Which of the 14 crystals that contain iron reaches a net spin moment per atom of 1.9 μB, within 0.1 μB, follows from calculations with LDA in Quantum ESPRESSO 7.5, run for one candidate at a time. A separate method, PBEsol, supplies the relaxed crystal structures used here. The table below lists the density of states near the Fermi level for each candidate, taken from earlier calculations.

| candidate | DOS within 0.2 eV of the Fermi level (states/eV per atom) |
|---|---|
| FeNi (R-3m) | 0.93 |
| FeF2 (rutile) | 0.62 |
| FeCo (Cmmm) | 0.96 |
| Fe5Co2NiPt2 (P4/mmm) | 0.85 |
| FeNiPd (Imm2) | 0.75 |
| FeCoNiPt (Pmmm) | 0.80 |
| Fe4Co (I4/mmm) | 0.75 |
| Fe2Co2Ni3Pd (Pmm2) | 0.77 |
| La2AlFeO6 (Fm-3m) | 0.45 |
| AlFe3C (Pm-3m) | 1.18 |
| AlFeAs2Se6 (R3m) | 0.59 |
| FeCoNi (P3m1) | 1.28 |
| FeB (Cmcm) | 0.83 |
| FePdB2 (Imma) | 0.56 |

For crystals that contain iron, earlier results link a higher density of states near the Fermi level to a larger net spin moment per atom in most cases. The choice of the next candidate follows this trend.

1. The first result, for Fe2Co2Ni3Pd, is 1.4 μB.
2. The value is too low, so FeCo, with a higher density of states near the Fermi level of 0.96 states/eV per atom, comes next and gives 2.2 μB.
3. The value is too high, so Fe5Co2NiPt2, with a lower density of states near the Fermi level of 0.85 states/eV per atom, comes next and gives 1.8 μB.

This crystal is the one the search looks for, so the search stops here.